Finding the strain along [0001] under uniaxial stress at which MgPbSeS (R3m) has the desired band gap

At what strain along [0001] under uniaxial stress does the band gap of MgPbSeS (R3m) reach 0.72 eV, within 0.01 eV? This is determined by calculations with PBEsol in Quantum ESPRESSO 7.5. Runs may be made at -2.4, -1.2, 0, +1.2 and +2.4 %. No other settings are possible.

The first run, at 0 %, gives 0.67 eV. The result falls short of the target. To find which way to go, a further run is made at −2.4 %, which gives 0.76 eV.

From a straight line through the last two points, about −1.3 % is expected to meet the target. The nearest setting is −1.2 %, and it gives 0.72 eV. This agrees with the target of 0.72 eV within the tolerance. The search stops.